To answer at which share of Se replaced by Te the band gap of HfSe2 (CdI2 type) reaches 0.354 eV within 0.060 eV, runs with HSE06+D3(BJ) in the unnamed code are carried out. Prior to the calculations reported here, each structure was relaxed with r2SCAN+D3(BJ). Within this work, runs are possible at 0, 25, 50 and 100 % and at no other settings.

The first run, at 25 %, gives 0.490 eV. This is too high, and a single run does not show which way to go, so a second run is made at 0 %. It gives 1.157 eV.

The direction of the last step was wrong, and 50 %, on the opposite side, is tried next. The result is 0.346 eV. With this value inside the tolerance, the search is complete after three runs. Exactly 0.354 eV would follow, by interpolation between the runs, at about 48.6 %.